We look for the share of Hf replaced by Zr at which HfSnSe4 (single layer) has a lattice parameter b of 6.7701 Å. A difference of 0.0020 Å is allowed. The runs use PBE in Quantum ESPRESSO 7.5. Only a fixed set of settings can be used. These are 0, 33.3, 66.7 and 100 %.

We begin with 66.7 % and obtain 6.7644 Å. We are below the target. To find the direction, we also run at 33.3 %. This gives 6.7546 Å. We draw a straight line through the last two results. It meets the target near 86 %. We run at 100 %, the closest setting, and get 6.7749 Å. We end with the pair 66.7 % and 100 %. They are neighbours, and their results lie on either side of 6.7701 Å. Neither is within the tolerance. The closer one is 100 %, at 6.7749 Å. Along a straight line between the two results, the target would be reached at about 85 %.